Using PET-OMat-S in UPET 0.3.1, I looked for the biaxial strain in the (001) plane at which the strain normal to the plane of Hf5N5O2 (C2/m) equals -1.0 % to within 0.1 %. I could only run the calculations at -1.6, -0.8, +0.8 and +1.6 %, so the answer has to come from those settings.

My first run, at +0.8 %, gives -0.5 %.

So far the value was too high. It is well established that a crystal that is stretched in a plane usually gets thinner across it, so the next setting to try was +1.6 %, and it gave -1.0 %.

This is within the tolerance, so the search is over.